The volume per atom of 13 crystals that contain tungsten is calculated one candidate at a time, with PBE in Quantum ESPRESSO, until one comes within 0.20 Å³ of 11.76 Å³.

For each candidate, the mean atomic mass is known in advance. The values are:

```
candidate	structure	mean atomic mass (u)
HfWC2	P-6m2	97
AgW3	Cu3Au type	165
NbWO4	Cmmm	57
TaNbW2	C2/m	160
MgZnW2O8	P2	49
NbWCN	Pmm2	76
ReW3	Pm-3n	184
TaNbWC3	P-62c	82
TiWC2	P-6m2	64
Ta3WC4	C2/m	97
HfNbWC3	P3m1	82
VWAsC	R3m	80
Ta2OsW	Heusler	184
```

The choice was guided by a trend found in earlier results for crystals that contain tungsten: where the mean atomic mass is higher, the volume per atom is mostly larger as well. The search begins with TaNbW2, which gives 17.00 Å³. The value exceeds the target. The next candidate therefore has a lower mean atomic mass: MgZnW2O8, at 49 u, which gives 11.36 Å³. A linear estimate from the last two results places the target near a mean atomic mass of 57 u. The closest remaining candidate is NbWO4 (57 u), which gives 11.65 Å³. Its value lies within the tolerance, and it is thus the crystal sought.